At which biaxial strain in the (001) plane does the in-plane stress of Li2MnCoAs2 (P-4m2) reach −3.862 GPa, within 0.300 GPa? Calculations with MACE-MPA-0 in MACE 0.3.16 answer this. Calculations are available only at the following settings: -2.4, -1.2, +1.2 and +2.4 %.

Starting at −1.2 %, the run gives −1.750 GPa. The value so far is too high. Since more stretching needs more tensile stress, the next run moves to −2.4 %, which gives −3.791 GPa. The target is reached at −2.4 %, with −3.791 GPa, after two runs.